Picking a crystal from films that contain oxygen by its electron affinity

Target: an electron affinity of 2.3 eV, with a tolerance of 0.1 eV. Candidates: 12 films that contain oxygen. Each is calculated in turn with PBEsol in CP2K 2026.2. Structural relaxation was done beforehand, with PBE.

The candidates and their band gap, as found in earlier calculations, are these:

```
candidate	crystal structure	film	band gap (eV)
MgCu2O3(100)	Pmmn	8.1 Å	0.15
RbBiO2(001)	C2/c	10.1 Å	2.05
PbAs2O6(11-20)	P-31m	5.0 Å	3.21
Ta2O5(010)	Cmmm	13.1 Å	0.88
HfSnO4(010)	Cmmm	6.9 Å	2.37
SrMoO4(001)	I4_1/a	9.1 Å	3.68
Ba2HfO4(001)	I4/mmm	20.3 Å	2.95
HfTiO4(100)	C2/m	15.4 Å	2.23
ZrHfO4(100)	P2_1	15.3 Å	3.47
Mg5ZnO6(100)	C2/m	6.4 Å	2.89
MgZnCd2S2O2(110)	Amm2	8.7 Å	1.17
AgIO4(110)	I-42m	14.7 Å	0.35
```

Among films that contain oxygen, a larger band gap has mostly gone with a smaller electron affinity in earlier results, and this guides which candidate we try.

1. The first candidate is MgCu2O3(100), with an electron affinity of 4.5 eV.
2. The last value is too high. A larger band gap points to RbBiO2(001), at 2.05 eV, which gives 2.3 eV.

This is the crystal we were looking for, so the search ends here.